To find the biaxial strain in the (100) plane that gives Si3Ge3N8 (Imm2) a density of 5.102 g/cm³ within 0.010 g/cm³, I ran a series of PBE calculations with VASP 6.6.1. Only a fixed set of settings could be run, namely 0, +0.75, +1.5 and +2.25 %.

My first calculation was made at 0 % and gave 5.275 g/cm³.

The last result was too high, and because stretching a crystal usually lowers its density, the following run used +0.75 %. It returned 5.209 g/cm³.

From a straight line through the previous two runs, I estimated about +1.97 %. The nearest setting available was +2.25 %, where the value came out as 5.080 g/cm³.

Because the target lies between the results for +0.75 % and +2.25 %, the next setting was +1.5 %, giving 5.144 g/cm³.

This search found no suitable setting. For the neighbouring settings +1.5 % and +2.25 %, the results lie on either side of 5.102 g/cm³, each outside the tolerance. I take +2.25 %, at 5.080 g/cm³, as the closest, and linear interpolation suggests about +1.99 %.